The question here was which of the 11 crystals that contain iodine reaches a density of states near the Fermi level of 1.03 states/eV per atom to within 0.03 states/eV per atom. I used r2SCAN in VASP and calculated the candidates one after the other. For the geometry of each crystal I used structures relaxed earlier with rev-vdW-DF2. I started from the known mean atomic mass of the candidates, listed below.

| candidate | structure | mean atomic mass (u) |
|---|---|---|
| Cd2Si2Sb3I3 | Cm | 102.70 |
| ScInPI | P4mm | 79.41 |
| FeI3 | P6_3/mcm | 109.14 |
| MoAsI | P-6m2 | 99.26 |
| WMoP2I2 | P-6m2 | 99.26 |
| MoSbI | P-6m2 | 114.87 |
| AuBIN | P3m1 | 87.17 |
| MoBiI | P-6m2 | 143.94 |
| FeI2 | CdI2 type | 103.21 |
| NbSbI | P-6m2 | 113.86 |
| VMoP2I2 | P-6m2 | 77.11 |

I chose the next candidate based on earlier results for crystals that contain iodine, where a higher mean atomic mass usually comes with a higher density of states near the Fermi level.

1. My first calculation was for MoBiI, with a result of 1.10 states/eV per atom.
2. To bring the result down, I went to MoSbI, which has a lower mean atomic mass (114.87 u). Its result was 1.05 states/eV per atom.

That meets the target of 1.03 states/eV per atom within the tolerance, so this is the crystal I wanted, found after two runs.